Consider 11 crystals that contain aluminium. Using WC in GPAW, we calculate the band gap candidate by candidate until one reaches 0.61 eV within 0.10 eV. Before these calculations, the structures were relaxed with PBE, a different method. Before any calculation, the mean atomic mass of all candidates is known. It is listed below.

```
candidate	structure	mean atomic mass (u)
Al2GaP3	Cmc2_1	36.10
AlGaO3	Cc	28.94
GaAl3N4	Pmc2_1	25.84
TiAl4Co2Pt	Amm2	58.59
Zn3AlGaO6	Pm	35.35
AlFeCo2	Heusler	50.17
AlGaIn2Sb4	Fmm2	101.67
Al6GaBAs8	P-42m	52.61
ZrAlNi	P-62m	58.97
Al5AsP4	I-4	33.37
Al4SbAs3	Cm	56.81
```

For crystals that contain aluminium, earlier results indicate that mean atomic mass and band gap mostly run against each other. A higher mean atomic mass tends to mean a smaller value of band gap, and we let this steer the search.

First we calculate AlGaO3 and obtain a band gap of 3.03 eV.

This is too high, so we turn to a crystal with a higher mean atomic mass: ZrAlNi, whose mean atomic mass is 58.97 u. It gives 0.00 eV.

A straight line through the last two results puts the target at a mean atomic mass of about 52.92 u. Of the candidates left, Al6GaBAs8 comes nearest with 52.61 u, and it gives 0.66 eV.

With this result the search ends, since the crystal matches the target of 0.61 eV.